# Searching among crystals of space group Cm for a chosen minimum direct gap

We look for a crystal with a minimum direct gap of 0.897 eV, within 0.200 eV, among 10 crystals of space group Cm, calculating one candidate after another with PBE in CP2K.

Previous calculations supply the mean nearest-neighbour distance of all the candidates, gathered in the table below.

\begin{tabular}{lr}
\hline
candidate & mean nearest-neighbour distance (Å) \\
\hline
Y2SiGeO7 & 1.80 \\
Ge2SnTe3 & 2.88 \\
AlIn2As2P & 2.49 \\
Sc2SiGeO7 & 1.76 \\
La2SiGeO7 & 1.83 \\
ScBiO3 & 2.14 \\
Al3In2Sb2P3 & 2.50 \\
Zn2Cd3Se2S3 & 2.46 \\
Si2Ge3C5 & 1.83 \\
Zr3Hf3N4O6 & 2.08 \\
\hline
\end{tabular}

Among crystals of space group Cm, a larger mean nearest-neighbour distance has usually gone together with a smaller minimum direct gap. That pattern steers the search.

For Sc2SiGeO7, the first crystal calculated, the minimum direct gap is 4.486 eV. Too high, so we turn to a larger mean nearest-neighbour distance, choosing Al3In2Sb2P3 (2.50 Å), which gives 0.781 eV. This crystal is the one the search set out to find.